Screening crystals of space group R3m by maximum zone-centre phonon frequency without LO shift

Using MACE-MPA-0 in MACE, candidates among 12 crystals of space group R3m are calculated one by one until one has a maximum zone-centre phonon frequency without LO shift within 20.0 cm⁻¹ of 468.4 cm⁻¹. Earlier calculations give the following values of volume per atom for the candidates.

```
candidate    volume per atom (Å³)
MgPbSeC                    23.805
NaCuBrCl                   23.834
ZrTaSiN                    14.661
KLiNb2O6                   13.424
MgHg4S5                    26.319
HfNb3WC5                   11.404
CaZnPt3O8                  12.857
MnCdO2                     15.573
Al3GaIn3Sb7                32.451
MgCd4S5                    25.650
YTaNi2Sn2                  19.618
Zn2TeSe                    26.690
```

Earlier results for crystals of space group R3m show that those with a larger volume per atom mostly have a lower maximum zone-centre phonon frequency without LO shift. This guides the choice of the next candidate.

1. First comes MgHg4S5. Its maximum zone-centre phonon frequency without LO shift is 319.1 cm⁻¹.
2. Below the target: a smaller volume per atom is needed, and MgPbSeC, at 23.805 Å³, gives 446.3 cm⁻¹.
3. To bring the value up, YTaNi2Sn2 is taken next, since its volume per atom is smaller (19.618 Å³). The result is 236.2 cm⁻¹.
4. This is a step in the wrong direction: YTaNi2Sn2 does not follow the rule of thumb, showing that volume per atom is not the only factor. The search continues. Since the value is too low, the search moves to a smaller volume per atom. The choice is HfNb3WC5 (11.404 Å³), which gives 663.4 cm⁻¹.
5. Drawing a straight line through the last two results gives a volume per atom of about 15.153 Å³ for the target. Next, then, is MnCdO2 (15.573 Å³), with 454.9 cm⁻¹.

This is the crystal that was looked for, so the search ends here.